## Finding the biaxial strain in the (110) plane at which TiO2 (I4_1/amd) has a given minimum direct gap

The task is to find the biaxial strain in the (110) plane at which TiO2 (I4_1/amd) has a minimum direct gap of 2.288 eV. A deviation of 0.007 eV is allowed. Each run is a calculation with LDA (VWN), done in FLEUR. The crystal structures were relaxed beforehand with PBEsol. Calculations are available only at -3, -2, -1 and 0 %.

At 0 %, the first calculation gives 2.376 eV.

Since the first run sits at the end of the range and gives a value that is too high, only one direction is open. We try -2 %. This gives 2.292 eV. This is within the tolerance, so the search ends.